**Finding a target elastic constant C44 among crystals that contain indium**

The target is an elastic constant C44 of 17.11 GPa, with a tolerance of 2.00 GPa, among 12 crystals that contain indium. Each candidate is calculated separately with vdW-DF-C09 in SIESTA 5.4.2. Earlier calculations give the mean nearest-neighbour distance for every candidate, listed below.

```
candidate   structure  mean nearest-neighbour distance (Å)
ScAlIn2O6          R3                                 2.00
InAg        CsCl type                                 2.98
InCu2Ag         F-43m                                 2.70
InP          wurtzite                                 2.57
In2SbN          P-4m2                                 2.40
SrInSn       P6_3/mmc                                 3.07
InBSbP            R3m                                 2.21
In2Te5           I4/m                                 2.89
Ga2InSbAs2       P3m1                                 2.57
In2PN           P-4m2                                 2.32
InBN2            P3m1                                 1.72
In4CuAg          I422                                 2.83
```

The choice follows a trend seen in earlier results for crystals that contain indium: those with a larger mean nearest-neighbour distance mostly have a lower elastic constant C44.

The first candidate is In2PN, with an elastic constant C44 of 40.14 GPa. That is too high, so the next pick has a larger mean nearest-neighbour distance: In4CuAg, with 2.83 Å. It gives 18.49 GPa. That result is within the tolerance of the target, so this is the crystal the search was after.